### Selection from crystals that contain germanium on the basis of density

For a set of 12 crystals that contain germanium, a candidate with a density of 4.07 g/cm³, within 0.20 g/cm³, was sought. The calculations were performed with UPET 0.3.1 and PET-OMAD-S, one candidate at a time. For each candidate, the mean atomic mass is already known and is given in the table below.

| candidate | structure | mean atomic mass (u) |
|---|---|---|
| GeSnPb5C5 | Cm | 107 |
| GeSnPb3C3 | R3m | 106 |
| Si2Ge3Sn | I-4m2 | 65 |
| Cd2SiGeAs4 | I-4 | 78 |
| TaWSi2Ge2 | C2/m | 94 |
| PdIrGe2 | Pmc2_1 | 111 |
| La2ZnPtGe2 | P-6m2 | 114 |
| Sc2GeTe2Se2 | I-4m2 | 82 |
| W3Si4Ge2 | C2/m | 90 |
| ZnGeN2 | Pna2_1 | 42 |
| LiGe | I4_1/a | 40 |
| GeSnTe2 | Imma | 112 |

Among crystals that contain germanium, a higher mean atomic mass has been found in earlier results to go mostly with a higher density, and the selection was guided accordingly.

The calculation for PdIrGe2, chosen as the first candidate, yielded 11.82 g/cm³. Since the value exceeded the target, LiGe, with a lower mean atomic mass of 40 u, was calculated next, yielding 3.96 g/cm³. This crystal is therefore the one that was sought, and the search was ended.